At which strain along a shortest lattice vector under uniaxial stress does the electron affinity of V2O5 (single layer) come to 6.628 eV, within 0.005 eV? We settle this by calculations with r2SCAN in the unnamed plane-wave code. Calculations are available only at the following settings: -1.5, 0, +1.5 and +3 %.

A first calculation at +3 % yields 6.725 eV. Starting at the limit of the range, the first run gave too high a value. The remaining settings all lie on one side of it. Of these, +1.5 % comes next. Its run gives 6.693 eV. A straight line through the last two runs reaches the target at about −1.5 %. The nearest available setting is −1.5 %, which gives 6.625 eV. This is within the tolerance, so the search ends here after three runs.